### Searching crystals of space group Pm-3m for a target Debye temperature

Goal of this workflow: among 14 crystals of space group Pm-3m, find one whose Debye temperature is within 10.00 K of 250.90 K. The candidates are calculated one at a time in Quantum ESPRESSO at the LDA level.

The following table gives the mean atomic mass of each candidate, known before the search starts.

```json
[
  {"candidate": "Li4HI3", "mean atomic mass (u)": 51.2},
  {"candidate": "Ti3CdC", "mean atomic mass (u)": 53.6},
  {"candidate": "Ba3MgO4", "mean atomic mass (u)": 62.5},
  {"candidate": "BaPb3Se4", "mean atomic mass (u)": 134.4},
  {"candidate": "SrPb3S4", "mean atomic mass (u)": 104.7},
  {"candidate": "Hf4CN3", "mean atomic mass (u)": 96.0},
  {"candidate": "SrSn3Te4", "mean atomic mass (u)": 119.3},
  {"candidate": "Li4I3Br", "mean atomic mass (u)": 61.0},
  {"candidate": "Li4IBr3", "mean atomic mass (u)": 49.3},
  {"candidate": "BaCd3F8", "mean atomic mass (u)": 52.2},
  {"candidate": "Hf4C3N", "mean atomic mass (u)": 95.5},
  {"candidate": "ScPb3S4", "mean atomic mass (u)": 99.3},
  {"candidate": "Sc3PbS4", "mean atomic mass (u)": 58.8},
  {"candidate": "LaB6", "mean atomic mass (u)": 29.1}
]
```

Among crystals of space group Pm-3m, a higher mean atomic mass has mostly gone with a lower Debye temperature in earlier results, and the search uses this to choose candidates. To begin, we calculate Ba3MgO4 and obtain 356.95 K. We need to come down, so we try Hf4C3N, whose mean atomic mass of 95.5 u is higher. The calculation gives 572.95 K. This did not go as the rule of thumb suggested: Hf4C3N took us further from the target, so there is more to it than the mean atomic mass. We need to come down, so we try BaPb3Se4, whose mean atomic mass of 134.4 u is higher. The calculation gives 200.49 K. A straight line through the last two results puts the target at a mean atomic mass of about 129.1 u. Of the candidates left, SrSn3Te4 comes nearest with 119.3 u, and it gives 210.38 K. That is too low, so we move to a crystal with a lower mean atomic mass: SrPb3S4, at 104.7 u. It gives 248.88 K. This is the crystal we were looking for, and the search ends here.